Thickness of a film with (110) faces as a means to set the surface energy of AlAs (zinc blende)

At which thickness of a film with (110) faces does the surface energy of AlAs (zinc blende) come to 0.803 J/m², within 0.004 J/m²? This is answered with PBEsol in GPAW. Runs are available only at 4, 8, 12 and 16.1 Å.

The first setting is 4 Å. It gives 0.672 J/m². The opening run used the extreme setting at one end. Its result was too low. So the search moves inward to 12 Å. This gives 0.811 J/m². The runs at 4 Å and 12 Å lie on either side of the target. The next one is at 8 Å, between them. The result is 0.800 J/m². With this, the target is reached. Three runs were needed in total.